**Tuning the band gap of ScTaO4 (Cmmm) by biaxial strain in the (001) plane**

This section finds, by PBE calculations in Quantum ESPRESSO 7.5, the biaxial strain in the (001) plane at which the band gap of ScTaO4 (Cmmm) comes within 0.01 eV of 2.71 eV. Calculations are available only at -3.6, -2.4, -1.2 and 0 %.

The first run, at 0 %, gives 2.64 eV.

Run 1 was placed at a boundary setting and returned a value below the target. All remaining candidates lie on one side of it. The next run, at -1.2 %, returned 2.68 eV.

The straight line through the previous two results meets the target at roughly -2.1 %, so the next run is at -2.4 %, the closest setting available. It gives 2.71 eV.

This meets the target within the tolerance. No further runs were made.